## Adjusting share of Nb replaced by Zr to reach a target density in TaNbN (P31m)

Calculations at the PBEsol level in Quantum ESPRESSO 7.5 are used here to find at which share of Nb replaced by Zr the density of TaNbN (P31m) equals 12.1 g/cm³, within 0.1 g/cm³. The available settings are 0, 33.3, 66.7 and 100 %, and runs at settings in between are not possible.

At 33.3 %, the first result is 11.8 g/cm³.

As the value is below the target and the direction is not yet known, a run at 0 % follows. The result is 12.1 g/cm³. Being within the tolerance, this result concludes the search.